Which of these 11 crystals of four elements has an effective hole mass of 0.43 mₑ, within 0.07 mₑ? I calculated the effective hole mass one candidate at a time with PBEsol in SIESTA 5.4.2. All structures come from an earlier relaxation with PBE. We already have the minimum direct gap for all candidates from earlier calculations:

```
candidate   structure  minimum direct gap (eV)
Cs2PtI3Cl3        R3m                    1.137
LaLuAl2O6       I-42m                    3.784
BaCaMg2O4      P4/mmm                    0.562
YSc3InN5          R3m                    1.289
Zr6HfGeO16         C2                    4.091
BaSrMg4Bi4      P-3m1                    0.398
ScAl2InO6          R3                    3.375
RbLuSO            R3m                    1.893
YAl2BiO6          R32                    2.519
ScAl2BAs4        P3m1                    0.307
CaZnPt3O8         R3m                    1.333
```

Guide for the choice: in earlier results for crystals of four elements, those with a larger minimum direct gap mostly also have a larger effective hole mass.

Starting with Zr6HfGeO16, the calculated effective hole mass is 2.13 mₑ. Too high. Going to a smaller minimum direct gap, I picked RbLuSO (1.893 eV), which gives 0.54 mₑ. The last two results, joined by a straight line, point to a minimum direct gap of about 1.741 eV. Among the candidates left, CaZnPt3O8 is nearest, with 1.333 eV, and gives 3.57 mₑ. Against the rule of thumb, CaZnPt3O8 moved away from the target. Minimum direct gap is a guide, not the whole story. To bring the value down, the next choice has a smaller minimum direct gap: ScAl2BAs4, with 0.307 eV, giving 0.37 mₑ. This crystal fits the target of 0.43 mₑ. The search ends here.